Aim of these runs: find the biaxial strain in the (001) plane at which the strain normal to the plane of Si7C (Cm) comes to -0.53 % within 0.10 %. Method: PBEsol, program: the unnamed code. I can only run the calculations at -1.5, -0.75, +0.75 and +1.5 %.

The first setting I try is +1.5 %. Result: -1.10 %.

The value so far is too low. Since a crystal that is stretched in a plane usually gets thinner across it, I moved to +0.75 %, which gives -0.54 %. That is inside the tolerance, and I need no further runs.